### Selecting among crystals of space group Fd-3m by density

Which of 10 crystals of space group Fd-3m has a density of 10.78 g/cm³, within 0.20 g/cm³? The density is determined for one candidate at a time with VASP using r2SCAN. Listed below is the known mean atomic mass of each candidate crystal.

```
candidate  mean atomic mass (u)
Si3N4                        20
NaIn                         69
TiSi                         38
SiO2                         20
Ti2C                         36
Co                           59
Ce2CoH                       85
As2O3                        40
KZn                          52
LiW                          95
```

Since earlier results for crystals of space group Fd-3m show that those with a higher mean atomic mass mostly have a higher density, the mean atomic mass of each candidate offered a guide to where its density would lie.

The first calculation, for NaIn, returns 4.67 g/cm³.

Too low a result leads next to LiW, whose mean atomic mass of 95 u is higher, and the calculation gives 10.70 g/cm³.

This crystal is therefore the one that was sought, and the search ended there.